Which of 10 crystals that contain hydrogen has a density of 2.669 g/cm³, within 0.200 g/cm³, is determined by calculating the density of one candidate at a time with optB86b-vdW in VASP.

The following table lists the mean atomic mass, already known, for each candidate.

```
candidate     structure  mean atomic mass (u)
RbH           rock salt                 43.24
HfV2H4           I4_1/a                 40.63
H10C15O2            P-1                  8.23
YHF        half-Heusler                 36.30
TiSnH6            Fm-3m                 21.58
ZrHfV4H8            I-4                 34.40
ZrV2H4           I4_1/a                 28.16
NaHF2              R-3m                 15.50
YHSe              P-6m2                 56.30
LiAuH2S2             Pm                 45.01
```

Among crystals that contain hydrogen, a higher mean atomic mass has in earlier results mostly gone with a higher density, and the choice is made accordingly. The first candidate is HfV2H4, with a calculated density of 8.358 g/cm³. With the value too high, the next choice is H10C15O2, whose mean atomic mass of 8.23 u is lower. The calculation gives 1.493 g/cm³. Joining the two latest results by a straight line gives a mean atomic mass of roughly 13.78 u for the target. Among those left, NaHF2, with 15.50 u, lies nearest. Its result is 2.167 g/cm³. A straight line through the last two results places the target at a mean atomic mass of about 20.91 u. Of the remaining candidates, TiSnH6 comes closest, at 21.58 u, and gives 2.651 g/cm³. The result agrees with the target of 2.669 g/cm³ within the tolerance, and this crystal is therefore the one that was sought.